The question here is at which thickness of a film with (10-10) faces the minimum direct gap of InSb (wurtzite) reaches 0.35 eV, within 0.05 eV. I answered it with PBEsol calculations in VASP. Keep in mind that we can run it at 4, 8, 12 and 15.9 Å, and at no other setting.

Starting at 12 Å, the result was 0.56 eV. This is above the target, but a single run doesn't show which way to move. A second run at 15.9 Å gave 0.38 eV. That meets the target within the tolerance, so there was no need to go further. In all, the search used two runs.